**Finding the share of N replaced by P that gives ZnCN2 (I-42d) the band gap we want**

At what share of N replaced by P does the band gap of ZnCN2 (I-42d) reach 2.04 eV, to within 0.20 eV? In this example we answer that question with PBEsol calculations in VASP 6.6.1. You cannot pick any setting you like, though. A run can be carried out at 0, 12.5, 50 and 100 % only.

Our first calculation is at 0 %. The result is 3.47 eV. Our first run sat at one end of the range of settings, and the value it gave was too high. The only way forward is towards the other end, so we try 50 % next and obtain 1.55 eV.

Because the target sits between the results at 0 % and 50 %, we run at 12.5 % next. The result is 2.57 eV. The search stops here without a setting that works. For 12.5 % and 50 %, which sit side by side among the available settings, the results lie either side of 2.04 eV but both fall outside the tolerance. The better of the two is 50 %, at 1.55 eV. A straight line between them crosses the target at about 32 %.